This example shows how to search 13 crystals that contain gallium for a formation energy of -0.63 eV/atom, to within 0.04 eV/atom, by calculating the formation energy of one candidate at a time with PBE in VASP. Earlier calculations give the mean nearest-neighbour distance for every candidate, as shown here.

| candidate | structure | mean nearest-neighbour distance (Å) |
|---|---|---|
| ZnGa4HgS8 | C2 | 2.34 |
| Al5GaP6 | Pmm2 | 2.38 |
| Ga2Au | P4/mmm | 2.62 |
| Ga3Ni2 | P-3m1 | 2.45 |
| Al4GaIn2Sb7 | Imm2 | 2.72 |
| TaNbGaCo3 | P-6m2 | 2.49 |
| GaHgTeSe | C2 | 2.60 |
| AlGa2Sb3 | Cc | 2.69 |
| K8NbGaO8 | C2/m | 2.24 |
| AlGa2In3N6 | P1 | 1.99 |
| GaInS3 | P6_3/mmc | 2.48 |
| YAlGaN3 | P2_1 | 1.97 |
| GaInTeSe | Fmmm | 2.73 |

Earlier results for crystals that contain gallium show that those with a larger mean nearest-neighbour distance mostly have a higher formation energy. We use this to guide our choice.

We start with AlGa2Sb3, whose formation energy comes out as -0.16 eV/atom.

The result is above the target, so the next candidate should have a smaller mean nearest-neighbour distance. We choose Al5GaP6, with 2.38 Å, and get -0.59 eV/atom.

This is close enough, so this crystal is our answer after two runs.